## Search over biaxial strain in the (100) plane for a target mean nearest-neighbour distance in Si2Ge3C3 (Pm)

This entry tracks a search over biaxial strain in the (100) plane for Si2Ge3C3 (Pm). The target is a mean nearest-neighbour distance of 1.8653 Å within 0.0008 Å, and each run uses PBEsol in GPAW 26.7.0. Available settings for the runs: 0, +0.8, +1.6 and +2.4 %, and no others.

First run at +0.8 %: 1.8602 Å. With the value too low and the fact that stretching a crystal usually moves its atoms apart, +2.4 % is the next setting to run. It yields 1.8704 Å. From the last two runs, a linear estimate gives roughly +1.60 %. The closest setting that can be run is +1.6 %, and it yields 1.8653 Å. Close enough to 1.8653 Å. Done after three runs.